At which pressure does the lattice parameter a of TiSnS4 (P3m1) come to 3.527 Å, within 0.001 Å? I used MACE-MPA-0+D3(BJ) calculations in MACE 0.3.16 to find out. I can only run the calculation at the following settings: 0, 0.5, 1, 1.5 and 2 GPa.

I started at 0 GPa, which gives 3.534 Å. So far the value is too high. Since pressure usually shortens the lattice parameters, I moved to 1 GPa, which gives 3.520 Å. Taking the last two runs and joining them by a straight line gives about 0.50 GPa for the target. Running 0.5 GPa, the closest available, gives 3.527 Å. The result meets the target of 3.527 Å within the tolerance, so the search ends after three runs.